This workflow searches 10 crystals of four elements for one whose mean nearest-neighbour distance equals 2.7668 Å to within 0.0200 Å, calculating candidates one after another with PET-MAD-S 1.6 in UPET. Already known for every candidate, the mean atomic mass is given in the following table.

| candidate | structure | mean atomic mass (u) |
|---|---|---|
| BaTlSiH | P3m1 | 92.7 |
| Cd3Pb3Se4S2 | P4mm | 111.6 |
| GaInGeS4 | I-4m2 | 55.1 |
| Pb6Te3Se2S | C2/m | 151.3 |
| HfTiCN | Cm | 63.1 |
| WMoBiP3 | Cm | 96.9 |
| SrCaCu2Sb2 | P-3m1 | 83.1 |
| Al3GaSb3N | Cm | 66.2 |
| Ba2SnPbO6 | P4/mmm | 69.7 |
| Si8Ge6Sn3Pb3 | Pm | 81.9 |

Among crystals of four elements, earlier results show that those with a higher mean atomic mass mostly have a larger mean nearest-neighbour distance. This guides the choice of the next candidate.

1. The first candidate is WMoBiP3, whose mean nearest-neighbour distance comes out as 2.4189 Å.
2. This is too low, so the next candidate should have a higher mean atomic mass. The choice is Cd3Pb3Se4S2, whose mean atomic mass is 111.6 u, and it gives 2.7772 Å.

This crystal is therefore the one the search was looking for, and the search ends after two runs.